Elastic constant C11 of SnO2 (rutile) as a function of pressure

Calculations with PBEsol in VASP are used to determine the pressure at which SnO2 (rutile) has an elastic constant C11 of 242.57 GPa, within 1.00 GPa. Because the runs were restricted to 0, 1.5, 3 and 6 GPa, intermediate settings are not considered here.

A first calculation is made at 0 GPa and gives 228.72 GPa. Because the opening run at the extreme end of the range already produced a value below the target, the search could move in one direction only. At 3 GPa the result was 242.09 GPa. That value is acceptable, and the search is complete.